We search for the pressure that brings the minimum direct gap of GaInO3 (C2/m) to 1.22 eV within 0.01 eV, using PBE in CP2K. We can run calculations only at 0, 2, 4, 6 and 8 GPa.

A first calculation at 0 GPa returns 1.09 eV.

The search opens at the extreme end of the range, and the result there is too low. That leaves settings on one side only. We run 2 GPa next and obtain 1.15 eV.

A linear estimate from the last two results points to roughly 4.3 GPa, so the next run goes to 4 GPa, the closest available setting, and returns 1.20 eV.

Progress is in the right direction but insufficient, so we push on to 6 GPa. This gives 1.26 eV.

No setting meets the tolerance. The target of 1.22 eV lies between the results for the neighbouring settings 4 GPa and 6 GPa, but neither result comes close enough. The nearer one is 4 GPa, with 1.20 eV, and a straight line between the two results reaches the target at about 4.7 GPa.